Target: a maximum zone-centre phonon frequency without LO shift of 575.61 cm⁻¹ within 20.00 cm⁻¹, among 9 crystals of three elements. Each candidate is calculated in turn with PET-OMat-S in UPET 0.3.1.

The volume per atom of the candidates, from earlier calculations:

| candidate | structure | volume per atom (Å³) |
|---|---|---|
| ScTaC2 | P6_3/mmc | 11.8 |
| MnCo8Ni | P3m1 | 10.8 |
| HgPbTe2 | R-3m | 32.2 |
| ZnFeSn8 | C222 | 24.1 |
| TiPt4Mo | F-43m | 16.6 |
| ZrTi3N2 | Amm2 | 13.4 |
| Ca2CoO3 | Immm | 12.5 |
| MgIrSb2 | R3m | 29.7 |
| SmBiTe | P4/nmm | 31.3 |

Previous results for crystals of three elements mostly pair a larger volume per atom with a lower maximum zone-centre phonon frequency without LO shift, and candidates are chosen accordingly. Candidate 1 is HgPbTe2, with a maximum zone-centre phonon frequency without LO shift of 100.77 cm⁻¹. Below the target, so a smaller volume per atom is tried next. ZrTi3N2, at 13.4 Å³, gives 567.47 cm⁻¹. Match found after two runs: this crystal meets 575.61 cm⁻¹ within tolerance.